**Screening crystals that contain aluminium by mean nearest-neighbour distance**

Which of the 11 crystals that contain aluminium reaches a mean nearest-neighbour distance of 2.5175 Å, within 0.0100 Å, follows from calculations with PBEsol in VASP, run for one candidate at a time.

The candidates and their known mean atomic masses are as follows.

<table>
<tr><th>candidate</th><th>mean atomic mass (u)</th></tr>
<tr><td>Al2BAs3 (I-4m2)</td><td>48.3</td></tr>
<tr><td>La3Al2BiO9 (P4/mmm)</td><td>54.9</td></tr>
<tr><td>Al3NiRu2 (Cmmm)</td><td>57.0</td></tr>
<tr><td>Al5InSb6 (C222)</td><td>81.7</td></tr>
<tr><td>AlSb2As2N (I-4m2)</td><td>72.4</td></tr>
<tr><td>Al2Ga3P5 (R3m)</td><td>41.8</td></tr>
<tr><td>Al5Cu4Ir3 (Cmm2)</td><td>80.5</td></tr>
<tr><td>Sc2AlInN4 (Pmmm)</td><td>36.0</td></tr>
<tr><td>Al2CdTe2Se2 (Ama2)</td><td>82.8</td></tr>
<tr><td>Al2NiCu (P-6m2)</td><td>44.1</td></tr>
<tr><td>Al2GaAu3S6 (Cm)</td><td>75.6</td></tr>
</table>

Earlier results for crystals that contain aluminium show that those with a higher mean atomic mass mostly have a larger mean nearest-neighbour distance. This guides the choice of candidates.

1. The first result, for AlSb2As2N, is 2.3646 Å.
2. That is too low, so the next candidate has a higher mean atomic mass: Al2CdTe2Se2, with a mean atomic mass of 82.8 u. It gives 2.5079 Å.

This crystal is the one the search looks for, so the search stops here.